Which of 11 crystals of space group R3m that contain arsenic has a density of states near the Fermi level of 0.213 states/eV per atom, within 0.006 states/eV per atom? The density of states near the Fermi level is calculated with LAK in VASP, one candidate at a time. Before these calculations, the structures had already been relaxed with PBE.

We already know the mean atomic mass of all candidates. Here it is:

| candidate | mean atomic mass (u) |
|---|---|
| Ga2Sb3AsP4 | 70 |
| In4As3N | 87 |
| Ga5As4N | 66 |
| GaInAsN | 68 |
| AlInB2As4 | 58 |
| SnPbBiAs | 152 |
| GaInSbAs | 95 |
| In4As2PN | 82 |
| GaIn4As3N2 | 78 |
| Ga4As3N | 65 |
| Al2Ga2As3N | 54 |

Among crystals of space group R3m that contain arsenic, a higher mean atomic mass usually goes with a higher density of states near the Fermi level. The search uses this as a guide.

The first calculation is for Ga4As3N. It yields 0.064 states/eV per atom. The result falls short. We turn to a crystal with a higher mean atomic mass: GaInSbAs, at 95 u. Its result is 0.073 states/eV per atom. The result is too low. The next pick is SnPbBiAs, with a higher mean atomic mass of 152 u. It returns 0.404 states/eV per atom. Here the search comes to an end. The results and the guiding rule suggest that the mean atomic mass of the wanted crystal lies between 95 u and 152 u. Every untried candidate lies outside that range. The best result, 0.073 states/eV per atom, belonged to GaInSbAs. That closes the search after three runs.